We are looking for a crystal among 15 crystals of space group Cm whose longitudinal speed of sound is 4.86 km/s, to within 0.10 km/s. Each candidate is calculated with SevenNet-0 in SevenNet, one after the other. For each candidate, the mean nearest-neighbour distance is known from previous calculations, as listed below.

| candidate | mean nearest-neighbour distance (Å) |
|---|---|
| AlGa4P5 | 2.38 |
| Ge11C | 2.33 |
| ZnCd2HgS4 | 2.46 |
| In3SbAs2 | 2.71 |
| Zn2Al3InO8 | 1.93 |
| Mg2Zn3O5 | 2.00 |
| Mg3Zn2CdO6 | 2.01 |
| Mg5Se2S3 | 2.49 |
| Al2In3BAs6 | 2.40 |
| In2Cd3GeO8 | 2.07 |
| Si5Ge3PbC3 | 2.07 |
| Zn5Te3Se2 | 2.57 |
| Hf2TiVO8 | 1.91 |
| Zr2HfNb2N5 | 2.21 |
| Al3GaIn2P3N3 | 2.08 |

Within crystals of space group Cm, earlier results link a larger mean nearest-neighbour distance to a lower longitudinal speed of sound in most cases. This relation shapes the choice of candidates.

The search begins with Zn2Al3InO8, with a longitudinal speed of sound of 7.11 km/s. The result is above the target, which points to a crystal with a larger mean nearest-neighbour distance. Next is Al2In3BAs6 (2.40 Å), giving 4.23 km/s. Drawing a straight line through the last two results, we expect the target at a mean nearest-neighbour distance of roughly 2.30 Å. Ge11C, with 2.33 Å, is the nearest remaining candidate and gives 3.76 km/s. For Ge11C the value went the wrong way, which shows that the mean nearest-neighbour distance alone does not decide the outcome. Since the value is too low, we picked In2Cd3GeO8, which has a smaller mean nearest-neighbour distance of 2.07 Å. The result is 4.78 km/s. This crystal meets the target within the tolerance, so no further candidates were needed after four runs.